# Selection of a crystal with a target electron affinity from films that contain oxygen

Among 12 films that contain oxygen, a crystal is sought whose electron affinity equals 2.223 eV to within 0.100 eV. Candidates are calculated one after the other with LDA in SIESTA 5.4.2. The crystal structures used here had previously been relaxed with PBEsol.

Values of the band gap, known from earlier calculations, are tabulated below for all candidates.

```
candidate	crystal structure	film	band gap (eV)
ScInO3(100)	C2/m	11.5 Å	2.0
Al4SiO8(001)	C2/m	22.1 Å	2.5
Ga2O3(100)	C2/m	6.0 Å	2.1
GaInO3(100)	C2/m	19.0 Å	1.6
TaNbAg2O6(11-20)	R-3	5.5 Å	2.3
LiNbO3(11-20)	R3c	5.1 Å	3.5
Na2SO4(010)	Fddd	7.3 Å	4.2
Ba2ZnO3(001)	C2/c	12.4 Å	2.5
YNbO4(001)	P2/c	10.5 Å	3.5
ZrZnO3(11-20)	R3c	10.6 Å	3.2
MgTa2O6(001)	P4_2/mnm	18.4 Å	2.6
Ag2CO3(001)	P2_1/m	9.8 Å	1.1
```

For films that contain oxygen, earlier results indicate that the electron affinity is mostly smaller where the band gap is larger. The choice of the next candidate follows this.

1. The first candidate is YNbO4(001), whose electron affinity comes out as 3.873 eV.
2. As the value exceeds the target, the next candidate is chosen with a larger band gap. This is Na2SO4(010) (4.2 eV), which yields 2.181 eV.

The search is complete, since this crystal meets the target, 2.223 eV.